I am looking for a crystal among 13 crystals of space group Pm whose band gap is 0.8 eV, within 0.1 eV. Each candidate is calculated in turn with HSE06 in VASP 6.6.1. Structural relaxation was done beforehand with PBE. The candidates and their known mean atomic masses are:

```
candidate	mean atomic mass (u)
Al4Ga2Sb3As2P	66.12
Al2InBN4	29.45
In8As3P5	81.14
NaLiMn2Se4	56.96
GeSnTe2	111.63
Al2In2SbAs2P	73.27
Si2GePbO8	38.67
Mg6Zn3CdO10	30.72
Mn2ZnCdTe4	99.76
Sb2Te2Se	115.54
NaLiMn2Te4	81.28
HfTiSe4	90.37
Zn6Al3GaO12	33.41
```

For crystals of space group Pm, earlier results suggest that a higher mean atomic mass mostly goes with a smaller band gap, and the choice of candidates follows this.

First candidate: Si2GePbO8, with a band gap of 2.2 eV. Too high, so I pick Al2In2SbAs2P, whose mean atomic mass is higher at 73.27 u. Its result is 1.0 eV. The last two results, on a straight line, call for a mean atomic mass near 79.04 u. In8As3P5 comes closest with 81.14 u and gives 0.8 eV. So this is the crystal that fits the target of 0.8 eV. The search ends after three runs.